### Finding the biaxial strain in the (001) plane at which Cs2TiCu2Se4 (P4_2/mcm) reaches a target minimum direct gap

At which biaxial strain in the (001) plane does the minimum direct gap of Cs2TiCu2Se4 (P4_2/mcm) reach 1.59 eV, within 0.01 eV? This question is answered by calculations with LDA in SIESTA. Before the present calculations, all structures were relaxed with PBEsol. Each run must use one of the following settings: -3, -2, -1 and 0 %.

Starting at 0 %, the value comes out as 1.68 eV. An initial value above the target, obtained at the limit of the range, left settings on only one side to try. Next was -1 %: 1.63 eV.

From the last two runs, a linear estimate gives about -1.8 %. The next run is made at -2 %, the setting closest to it, with the result 1.59 eV. The result falls within the tolerance, and the search stops after three runs.